Here we search among 10 crystals of space group C2/m for a formation energy of −1.4680 eV/atom. A result within 0.0900 eV/atom counts as a match. We calculate the candidates one after another with PBEsol in VASP.

The table below lists the mean atomic mass of each candidate, which is already known:

| candidate | mean atomic mass (u) |
|---|---|
| Ta4Co7Ag | 103.7 |
| HfW3N4 | 98.3 |
| BaMg2Hg3O6 | 73.6 |
| Na6I5Cl | 67.3 |
| Zn3CdF8 | 38.4 |
| BaMoP2O8 | 35.3 |
| Tl2BiSbTe4 | 156.2 |
| NiCu2Pt | 95.2 |
| GaInSiO4 | 39.5 |
| Na2HfZnO4 | 44.2 |

When we choose among the candidates, a pattern from earlier results helps. In crystals of space group C2/m, those with a higher mean atomic mass mostly also have a higher formation energy.

1. We begin the search with Zn3CdF8. The result is −2.2513 eV/atom.
2. Too low. So the next pick has a higher mean atomic mass. Na6I5Cl, with 67.3 u, gives −1.4692 eV/atom.

That is within the tolerance, which means we have found the crystal we wanted.